The aim here is to find the biaxial strain in the (010) plane at which the volume per atom of LaMnSi2 (Cmcm) reaches 19.50 Å³, within 0.05 Å³. This is done with calculations using MACE-MPA-0 in MACE 0.3.16. It should be kept in mind that runs are possible only at -2, -1, 0, +1 and +2 %.

The first run, at -1 %, gives 18.82 Å³. The current result is too low. From physics it is known that stretching a crystal usually gives it more volume. Following this, the next run used 0 % and gave 19.05 Å³. From the last two runs, a straight line would reach the target near +2.0 %. Since the nearest available setting is +2 %, the next run uses it and gives 19.51 Å³. This is within the tolerance of the target, so the search ends here.